# Searching crystals that contain silicon for a given band gap

We have 11 crystals that contain silicon, and we want the one whose band gap comes to 0.5 eV, give or take 0.1 eV. Each candidate gets its own PBE calculation in CP2K 2026.2. We took the structures as relaxed with r2SCAN and did not relax them again. The mean atomic mass is known for each crystal on the list:

| candidate | mean atomic mass (u) |
|---|---|
| Si2Ge3SnN8 (Pm) | 36.06 |
| SiO2 (I-42d) | 20.03 |
| ZrTiSi4 (Amm2) | 41.91 |
| OsSi (P2_13) | 109.16 |
| Pt6Si2Ge (P-6) | 144.36 |
| SiGeSnO6 (P1) | 35.05 |
| SiGe (P3m1) | 50.36 |
| HfSiO4 (I4_1md) | 45.10 |
| HfSi2SnO8 (Fmm2) | 40.11 |
| Zr2SiGeO8 (Pmmm) | 34.26 |
| Ru4Si3Ge (R3) | 70.15 |

Among crystals that contain silicon, earlier results show that a higher mean atomic mass mostly comes with a smaller band gap. This guides which candidate we try next.

Our first choice is Zr2SiGeO8, and we get 1.2 eV. The result exceeds the target. The next choice, HfSiO4, has a higher mean atomic mass of 45.10 u and gives 3.4 eV. With HfSiO4 we actually got further from the target, which the rule of thumb didn't predict. Clearly the mean atomic mass doesn't decide everything. Since that's too high, we look for a higher mean atomic mass. For OsSi the mean atomic mass is 109.16 u, and the result is 0.5 eV. This is the one, so we stop the search here.